### Target c-axis Drude plasma energy of TiAl (P4/mmm): scan over biaxial strain in the (001) plane

We searched for the biaxial strain in the (001) plane that brought the c-axis Drude plasma energy of TiAl (P4/mmm) to 4.95 eV, within 0.03 eV, using PBEsol calculations in the unnamed plane-wave code. Only the settings -3, -1.5, 0, +1.5 and +3 % were accessible to the calculations.

Starting at 0 %, the calculation returned 4.54 eV. This came out too low, but one run alone did not show the direction, so a second run followed at +3 %, giving 4.33 eV. The result moved further from the target, so the search switched direction to −3 %, giving 4.96 eV. This met the requirement, and no further runs were made. By interpolating between the runs, we estimated that exactly 4.95 eV lay at about −2.93 %.